Calculations with PBEsol in the unnamed plane-wave code were used to establish the share of I replaced by Br at which RbAuI3 (C2/m) attained a formation energy of −0.932 eV/atom, with a tolerance of 0.006 eV/atom. The grid of settings comprised 0, 33.3, 66.7, 83.3 and 100 % only.

A first calculation was made at 100 % and gave −0.977 eV/atom. A value that was too low came from the first run, which used an extreme setting. The remaining settings all lay on one side, so 66.7 % was taken next, with a result of −0.936 eV/atom. This lay close enough to the target of −0.932 eV/atom, and the search stopped after two runs.